Using PBE in SIESTA, we look for the pressure that brings the lattice parameter c of LaLuRu6Si4 (P6/mmm) to 7.3084 Å, allowing a tolerance of 0.0020 Å. No settings other than 0, 1.5, 3 and 4.5 GPa were considered in the runs.

Starting at 0 GPa, the result is 7.3369 Å. The current value is too high, and the physics offers a clear guide here: pressure usually shortens the lattice parameters. Following this, the search turns to 1.5 GPa, where the value is 7.3217 Å. Fitting a straight line to the last two results gives an estimate of about 2.8 GPa. The nearest available choice is 3 GPa, where the calculation returns 7.3074 Å. The value falls within the tolerance, and the search stops here, having used three runs.

The runs discussed so far are gathered below, arranged in the sequence in which they were performed.

```
pressure (GPa)   c (Å)
0               7.3369
1.5             7.3217
3               7.3074
```